A mean nearest-neighbour distance of 1.9453 Å, within 0.0200 Å, is sought among 13 crystals that contain platinum. For this purpose, the candidates are calculated individually with the unnamed code at the LDA level. The table below summarizes the mean atomic mass of each candidate, which does not need to be calculated.

| candidate | structure | mean atomic mass (u) |
|---|---|---|
| FeCoPdPtB4 | P1 | 57 |
| Au2PdPt | P-6m2 | 174 |
| PtSb2 | Pa-3 | 146 |
| Ni2PtSi3 | P-4m2 | 66 |
| Nb2PtIrW4 | Pm | 164 |
| Nb2PtIrW2Mo2 | P1 | 142 |
| Au2PtIr | P-6m2 | 195 |
| ZrPtSe4 | P2/m | 100 |
| PtTe2 | CdI2 type | 150 |
| CoNiPt4 | P4/nmm | 150 |
| PtMoSe4 | P-6m2 | 101 |
| NiPt2 | I4/mmm | 150 |
| TiPt3 | Cu3Au type | 158 |

For crystals that contain platinum, a higher mean atomic mass has been found in earlier results to go mostly with a larger mean nearest-neighbour distance, and the selection was guided accordingly. A first calculation is performed for ZrPtSe4 and yields a mean nearest-neighbour distance of 2.5550 Å. With the result above the target, FeCoPdPtB4 is selected next for its lower mean atomic mass of 57 u. This yields 1.9538 Å. As this value lies within the tolerance of the target, the search among the crystals was concluded with this candidate.